Goal: a volume per atom of 11.65 Å³, within 0.60 Å³, among 11 crystals of space group P6_3mc. Candidates are run singly with MACE-MPA-0 in MACE 0.3.16. The table gives the known mean atomic mass of every candidate.

```
candidate	mean atomic mass (u)
ZrSiO4	30.6
MgZn2O3	33.8
VAlC2	25.5
HfSiO4	45.1
TiGeO4	30.7
CdS	72.2
AlInCO	42.5
SiGe6O8	39.5
HfTiMoC	83.6
SiSn	73.4
NdAuPb	182.8
```

For crystals of space group P6_3mc, earlier results link a higher mean atomic mass to a larger volume per atom in most cases. This trend guides which candidate comes next. The search starts with NdAuPb: volume per atom is 26.50 Å³. The result is above target. Next is CdS, with a lower mean atomic mass of 72.2 u, giving 26.31 Å³. The value is too high. VAlC2, whose mean atomic mass is lower at 25.5 u, gives 11.78 Å³. The result lies within the tolerance, so the search stops at this crystal.